We want to know the strain along [0001] under uniaxial stress for which the volume per atom of Ga4AsPN2 (P3m1) comes to 16.81 Å³ within 0.01 Å³. Calculations with MACE-MPA-0, carried out in MACE 0.3.16, will tell us. Only 0, +0.75, +1.5 and +2.25 % are available as settings for the runs, and any answer must be chosen from among them.

A first run at 0 % gives a value of 16.73 Å³.

Our current result is too low, and we know that stretching a crystal usually gives it more volume. This tells us which side of the range to search, and the next run, with +1.5 %, gives 16.81 Å³. That is close enough to the target of 16.81 Å³, and the search stops after two runs.